### Finding the biaxial strain in the (100) plane that gives MgZn2O3 (I-4m2) a desired band gap

For MgZn2O3 (I-4m2), we searched for the biaxial strain in the (100) plane that brings the band gap to 1.294 eV, allowing a deviation of 0.007 eV, using LDA as implemented in CP2K 2026.2. Runs are available at -1, 0, +1 and +2 % and at no other settings.

The first run, at 0 %, gives 1.359 eV. The value lies above the target. With only one point we cannot tell the direction, so we tried +1 % next and obtained 1.291 eV.

This is within the tolerance of the target value, so the search ends here after two runs. By interpolation between the runs, the setting for exactly 1.294 eV is about +0.96 %.